# Looking among crystals of three elements for a given minimum direct gap

Question: which of the 11 crystals of three elements has a minimum direct gap of 1.79 eV, within 0.10 eV? I calculate the minimum direct gap with HSE06@PBE in GPAW, one candidate at a time. The geometries come from an earlier relaxation with r2SCAN. Known mean atomic mass of each candidate:

| candidate | structure | mean atomic mass (u) |
|---|---|---|
| Cd2SeS | Pmn2_1 | 84 |
| SnSiO4 | F-43m | 35 |
| ZnSiAs2 | I-42d | 61 |
| YAlO3 | Cm | 33 |
| GeSnO4 | C2 | 43 |
| GeSnO4 | R-3m | 43 |
| MgGeO3 | Pnma | 29 |
| LiHS | Pcca | 13 |
| Ga5In3N8 | P3m1 | 50 |
| NaAgO | I4/mmm | 49 |
| Cd5SeS4 | Cm | 77 |

I go by a trend from earlier results for crystals of three elements: the ones with a higher mean atomic mass mostly have a smaller minimum direct gap. Run 1 is GeSnO4 (R-3m), giving 3.97 eV. That is above the target. I move to a higher mean atomic mass and take Cd5SeS4 (77 u), which gives 1.74 eV. That is the one. I stop here.